Finding the biaxial strain in the (001) plane that gives CoAgTe4 (P2/m) a target density

The target here is a density of 7.614 g/cm³ for CoAgTe4 (P2/m), accepted within 0.010 g/cm³. Runs at different values of the biaxial strain in the (001) plane are calculated with rev-vdW-DF2 in VASP 6.6.1 until one meets it. The set of settings for which runs can be carried out is fixed to -0.75, 0, +0.75 and +1.5 %.

The starting point is +0.75 %, and the result there is 7.474 g/cm³.

The next setting follows from the fact that stretching a crystal usually lowers its density. Since the value so far is too low, the run is made at 0 %, and the result is 7.546 g/cm³.

From the last two runs, a linear estimate puts the target at about -0.71 %. The run is made at -0.75 %, the nearest available setting, and gives 7.615 g/cm³.

The search is complete after three runs, because this value is within the tolerance.

All of the runs from the steps above are collected here in the order they were carried out.

```
strain (%)  density (g/cm³)
0.75                  7.474
0                     7.546
-0.75                 7.615
```